Here the biaxial strain in the (001) plane is varied until the calculated band gap of CdTe (zinc blende) lies within 0.01 eV of 0.92 eV. All runs use r2SCAN in VASP. No runs can be made between the listed settings, which are 0, +1.2, +2.4 and +3.6 %.

Starting at 0 %, the workflow obtains 1.16 eV. With the starting setting at the edge of what is available and its result above the target, the search can only proceed in one direction. It moves to +2.4 %, where the calculation returns 0.99 eV. Drawing a straight line through the two most recent results puts the target near +3.4 %, so the next run uses the closest available setting, +3.6 %, and obtains 0.92 eV. The value is close enough to the target, and the workflow ends the search at this point.